## Tuning the density of YSc2In2N5 (R3m) by biaxial strain in the (0001) plane

Target: density of 5.953 g/cm³ for YSc2In2N5 (R3m), within 0.030 g/cm³. Setting to vary: biaxial strain in the (0001) plane. Calculations with PBE in VASP 6.6.1. Settings are limited to -3, -1.5, 0, +1.5 and +3 %. Other values cannot be run.

First calculation at +1.5 % gives 6.091 g/cm³. The result is too high. From physics, stretching a crystal usually lowers its density. So the search goes to +3 %. It gives 5.961 g/cm³. This is within the tolerance of the target. The search ends.